**Locating the pressure at which Zr (bcc) attains a target volume per atom**

Calculations with PET-OMat-S (UPET) are used to find the pressure that brings the volume per atom of Zr (bcc) to 22.486 Å³, within 0.020 Å³. Calculations are available only at the following settings: 0, 0.5, 1 and 1.5 GPa.

The search starts at 0 GPa, giving 22.788 Å³. It is known that pressure lowers the volume per atom. As the value so far is too high, the search moves to 0.5 GPa, which gives 22.640 Å³. Taking the last two results as linear gives about 1.02 GPa for the target. The nearest available setting is 1 GPa, with 22.496 Å³. This agrees with the target within the tolerance. The search ends after three runs.

For reference, the full set of runs is tabulated below in order of execution.

| pressure (GPa) | volume per atom (Å³) |
|---|---|
| 0 | 22.788 |
| 0.5 | 22.640 |
| 1 | 22.496 |